Solving for the strain along [001] under uniaxial stress at which Ba2TiSnO6 (P4/mmm) reaches a target minimum direct gap

The question is at which strain along [001] under uniaxial stress the minimum direct gap of Ba2TiSnO6 (P4/mmm) reaches 3.410 eV. A tolerance of 0.002 eV is allowed. Calculations with HSEsol in the unnamed code answer it. The geometry of each crystal was first relaxed with PBE. The available settings are -1.2, 0, +1.2 and +2.4 %. No others can be used.

First run: at 0 %, the value is 3.405 eV. This is too low. One run does not show which way to go. A second run at -1.2 % gives 3.409 eV. That lies within the tolerance. The search took two runs.